# Determination of the pressure yielding a specified Poisson's ratio for NaI (rock salt)

Calculations with PBEsol in VASP 6.6.1 were used to find the pressure at which NaI (rock salt) attains a Poisson's ratio of 0.3031, within 0.0020. Runs are restricted to the settings 0, 0.5, 1, 1.5 and 2 GPa.

The calculation at 1 GPa, the first of the series, gave 0.2911.

As the value was too low and the direction of change was not yet known, a second run was made at 2 GPa. It gave 0.3038.

This lies within the tolerance, and the search was ended after two runs.

By interpolation between the runs, a value of exactly 0.3031 would be reached at about 1.945 GPa.